# Tuning the volume per atom of CoMo2S4 (C2/m) by biaxial strain in the (001) plane

We run VASP with PBEsol at several values of the biaxial strain in the (001) plane until the volume per atom of CoMo2S4 (C2/m) lies within 0.010 Å³ of 14.829 Å³. The setup permits runs at 0, +0.5, +1 and +1.5 %. No intermediate or further settings enter the calculation.

The first run, at +0.5 %, gives 14.654 Å³.

So far the value is too low. We know that stretching a crystal usually gives it more volume. The next run therefore uses +1.5 % and returns 14.835 Å³.

With this result inside the tolerance around the target of 14.829 Å³, the search concludes after two runs.

Exactly 14.829 Å³ would follow at about +1.467 %, by interpolation between the runs.